We want a crystal with an effective electron mass of 0.410 mₑ, within 0.030 mₑ, from a list of 13 crystals of two elements. Method: r2SCAN, program: VASP, one candidate per run.

Each candidate's band gap is known from previous calculations and listed below.

\begin{tabular}{lrr}
\hline
candidate & structure & band gap (eV) \\
\hline
SnO2 & C2/c & 1.770 \\
Cs2Se3 & Cmc2\_1 & 1.052 \\
V2O5 & Pbam & 1.547 \\
Cs2Te3 & Cmc2\_1 & 0.774 \\
CsN3 & P4/mmm & 4.232 \\
Si13Ge & R3 & 0.773 \\
SnO2 & Pccn & 1.201 \\
TiO2 & P6\_222 & 3.873 \\
Mg3P2 & P-3m1 & 1.627 \\
K3P & Fm-3m & 1.449 \\
Cs2S3 & Cmc2\_1 & 1.687 \\
GeS2 & P4\_12\_12 & 2.122 \\
GeO2 & P4\_12\_12 & 4.135 \\
\hline
\end{tabular}

Earlier work on crystals of two elements suggests a rule of thumb: where the band gap is larger, the effective electron mass is mostly larger too. We follow it here.

Run 1 is CsN3, and the effective electron mass comes out as 0.707 mₑ. Since the value exceeds the target, the next candidate is GeS2, whose band gap is smaller at 2.122 eV. Its result is 0.660 mₑ. Too high, so we chose Cs2Se3, with a smaller band gap of 1.052 eV. It gives 0.534 mₑ. The last result is above the target, so the search moves to a smaller band gap. Si13Ge, with 0.773 eV, gives 0.263 mₑ. Drawing a straight line through the two latest points suggests a band gap near 0.924 eV. So next is Cs2Te3 (0.774 eV): 0.425 mₑ. That settles it: this is the crystal we were looking for.